For GeC (P6_3mc), the strain along [0001] under uniaxial stress giving a volume per atom of 11.668 Å³ (within 0.020 Å³) is determined by a series of r2SCAN+D3(BJ)-ATM runs in the unnamed code. No settings other than -4.5, -3, -1.5 and 0 % were considered in the runs.

A first run at 0 % gives 11.821 Å³. So far the value is too high. −3 % is tried next, since stretching a crystal usually gives it more volume. It gives 11.540 Å³. Linear estimation from the last two results gives about −1.6 %. At −1.5 %, the nearest setting available, 11.677 Å³ is obtained. This is within the tolerance, and the search is ended.